We look for the biaxial strain in the (111) plane at which MgO (rock salt) has a maximum zone-centre phonon frequency without LO shift of 361 cm⁻¹, within 4 cm⁻¹. All runs use PBEsol in Quantum ESPRESSO 7.5. At present, runs can be done only at -1.5, 0, +1.5 and +3 %.

We start at -1.5 % and obtain 410 cm⁻¹. Since the first run, at an extreme setting, came out too high, settings on only one side are left. Next: 0 %, giving 386 cm⁻¹. A straight line through the last two results meets the target at about +1.6 %, so we run at the nearest available setting, +1.5 %, and get 363 cm⁻¹. That lies within tolerance of the target of 361 cm⁻¹. The search ends after three runs.